The aim is to find which of 10 crystals that contain molybdenum has a degree of spin polarisation near the Fermi level of 49 % to within 2 %. Candidates are taken one at a time and calculated with LDA in VASP 6.6.1.

Below are the candidates together with their known mean atomic mass.

```
candidate     structure  mean atomic mass (u)
AlCo2Mo         Heusler                  60.2
AlCo6Mo          P4/mmm                  59.6
Co2Mo       cubic Laves                  71.3
Sr2MnMoO6        P4/mmm                  42.2
AlFe2Mo         Heusler                  58.7
ReMoSeS3           P3m1                  76.2
NiMoSi     half-Heusler                  60.9
Fe2MoB4            Immm                  35.8
MoSnO4             Cmmm                  46.4
MnMoO4             Cmmm                  35.8
```

In crystals that contain molybdenum, as earlier results show, the degree of spin polarisation near the Fermi level mostly decreases as the mean atomic mass becomes higher. This served as our guide in the search.

The first candidate is Sr2MnMoO6, and its degree of spin polarisation near the Fermi level comes out as 4 %. The last result falls short, so we go to Fe2MoB4, where the mean atomic mass is lower (35.8 u). The calculation gives 48 %. That matches the target of 49 %, and the search stops after two runs.